## Finding the pressure that gives LaYCr2O6 (R3) a chosen lattice parameter c

The lattice parameter c of LaYCr2O6 (R3) is to be brought to 13.1722 Å, within 0.0200 Å, by choosing the pressure. PBE calculations in GPAW 26.7.0 are used. The possible settings are 0, 2.5, 5 and 7.5 GPa. Values between them were not calculated.

The first run is made at 7.5 GPa. The result is 12.9737 Å. So far the value was too low. The search moved to 2.5 GPa because pressure usually shortens the lattice parameters. This run gave 13.1762 Å. This is close enough to the target. The search took two runs in all.